In this exercise, the density of 9 crystals of space group Amm2 that contain iodine is calculated candidate by candidate with r2SCAN in the unnamed code, until one is found at 5.92 g/cm³ within 0.10 g/cm³. We have at our disposal the mean atomic mass of each candidate, listed in the table below.

```json
[
  {"candidate": "PbP2H5CI3", "mean atomic mass (u)": 55.57},
  {"candidate": "GeP2H5CI3", "mean atomic mass (u)": 44.36},
  {"candidate": "K4Na4ICl3O2", "mean atomic mass (u)": 36.69},
  {"candidate": "SnH5CI3N2", "mean atomic mass (u)": 45.37},
  {"candidate": "Ag5PS4I2", "mean atomic mass (u)": 79.36},
  {"candidate": "InTlPb2I6", "mean atomic mass (u)": 149.50},
  {"candidate": "K4Na4I3ClO2", "mean atomic mass (u)": 49.75},
  {"candidate": "SnP2H5CI3", "mean atomic mass (u)": 48.20},
  {"candidate": "SnAs2H5CI3", "mean atomic mass (u)": 55.53}
]
```

Earlier results for crystals of space group Amm2 that contain iodine show that those with a higher mean atomic mass mostly have a higher density as well. This guides the choice of the next candidate.

We begin with K4Na4ICl3O2, for which the calculation gives 2.22 g/cm³.

Too low a value calls for a higher mean atomic mass. The next candidate is InTlPb2I6, at 149.50 u, and it yields 5.90 g/cm³.

This meets the requirement, and the search is complete after two runs.